**Searching among crystals that contain chlorine for a target effective hole mass**

Calculations with PBE+D3(BJ) in CP2K 2026.2 are used to identify which of 10 crystals that contain chlorine has an effective hole mass of 0.997 mₑ, to within 0.050 mₑ. They are done one candidate at a time. The following table gives the band gap of the candidates, as obtained in earlier calculations.

```
candidate,structure,band gap (eV)
BaSrCl2F2,Imma,5.649
CsRbMg2Cl6,P-6m2,5.020
Bi4S4I3Cl,Pm,1.444
CdHgCl4,P-4m2,1.840
AlAgBr2Cl2,Cm,2.340
ZnPbNCl,P3m1,1.362
Na4MgTe2BrCl,I4mm,0.582
Cs2Pb2I3Cl3,P-4m2,1.733
NaBCl4,Cmcm,5.378
KNa2SbCl6,P4/m,1.044
```

Since earlier results for crystals that contain chlorine show that a larger band gap mostly comes with a larger effective hole mass, the candidates are chosen with this in mind.

1. The calculation for Bi4S4I3Cl, the first candidate, yields 0.541 mₑ.
2. The result falls short of the target. The next candidate therefore has a larger band gap: AlAgBr2Cl2 (2.340 eV), which gives 1.542 mₑ.
3. A linear estimate from the last two results suggests a band gap of about 1.852 eV. The closest remaining candidate is CdHgCl4, at 1.840 eV, which yields 0.972 mₑ.

Since this is within the tolerance, this crystal is the one that was looked for.